**Finding the strain along [100] under uniaxial stress that gives Ta2O5 (Cmmm) the volume per atom we want**

At which strain along [100] under uniaxial stress does Ta2O5 (Cmmm) reach a volume per atom of 14.041 Å³, within 0.020 Å³? We answer that by running PET-OMat-S calculations in UPET 0.3.1. The runs are limited to -3, -1.5, 0, +1.5 and +3 %, with nothing in between.

The first run, at 0 %, gives 14.137 Å³. The value so far is too high, and we know that stretching a crystal usually gives it more volume. That points us to −3 %, which gives 13.972 Å³.

From a straight line through the last two runs, the target should be around −1.7 %. We run at −1.5 %, the nearest available setting, and get 14.052 Å³. So we're within the tolerance, and that ends the search.